### Target minimum direct gap among crystals that contain aluminium

The question here is which of the 15 crystals that contain aluminium comes to a minimum direct gap of 0.68 eV, to within 0.10 eV. Calculations are done one candidate at a time, with SCAN in VASP. Geometry relaxation was done separately with PBEsol, and the resulting structures were used as they stood. The table below gives the known mean atomic mass for every candidate.

\begin{tabular}{lrr}
\hline
candidate & structure & mean atomic mass (u) \\
\hline
Al2BAsN4 & Cm & 24.5 \\
Al3GaP4 & P-43m & 34.3 \\
Al2Ga4As3P3 & Pm & 54.2 \\
AlInO3 & Cm & 38.0 \\
Al6SbAs5 & P31m & 54.9 \\
Al3InSn2O8 & Cm & 40.1 \\
AlGa2InO6 & P-3m1 & 37.7 \\
Al3Ga2BN6 & P31m & 26.3 \\
GaAlN2 & Cm & 31.2 \\
AlGaAg2O4 & P-3m1 & 47.1 \\
YSc3AlInN6 & Pmm2 & 37.5 \\
Al2Ga2InP5 & R3m & 46.3 \\
Al2GaSb3 & P3m1 & 81.5 \\
AlGaIn2As4 & Pmm2 & 78.3 \\
Zn2Al3InO8 & Cm & 32.5 \\
\hline
\end{tabular}

Among crystals that contain aluminium, a higher mean atomic mass has mostly gone with a smaller minimum direct gap in earlier results. The search used this as a guide.

First candidate: Al2BAsN4, 1.98 eV.

Too high. Moving to a higher mean atomic mass, the search takes Al2Ga2InP5, at 46.3 u, which returns 1.54 eV.

With the result too high, the next choice is Al6SbAs5, which has a higher mean atomic mass (54.9 u). The calculation gives 1.78 eV.

The result for Al6SbAs5 moved away from the target, against the rule of thumb, so mean atomic mass does not decide the matter on its own. The search continues. As the result exceeds the target, the next candidate has a higher mean atomic mass. AlGaIn2As4 (78.3 u) yields 0.58 eV.

That matches 0.68 eV closely enough, so the search stops after four runs.